We want the mean nearest-neighbour distance of ScFeRh (Imma) at 2.622 Å, within 0.002 Å. Calculations with PBE in VASP 6.6.1 tell us which biaxial strain in the (001) plane achieves this. Here the calculation accepts only a few settings, namely -3, -1.5, 0, +1.5 and +3 %.

The first run, at 0 %, gives 2.614 Å.

The value so far is too low. Since stretching a crystal usually moves its atoms apart, we move to +1.5 %, which gives 2.621 Å.

We are now within the tolerance, so no further run is needed. The search takes two runs in total.